Calculations with PBEsol in VASP determine at which biaxial strain in the (001) plane the volume per atom of ReO3 (ReO3 type) reaches 13.376 Å³, to within 0.060 Å³. Only the settings -2.4, -1.2, 0, +1.2 and +2.4 % can be computed.

A first calculation at −1.2 % returns 13.079 Å³.

The current value is too low, and stretching a crystal usually gives it more volume. This points to +1.2 % as the next setting. It gives 13.664 Å³.

The linear estimate from the last two runs is about 0.0 %. The closest setting available is 0 %, which gives 13.370 Å³.

This is within the tolerance, so the search ends.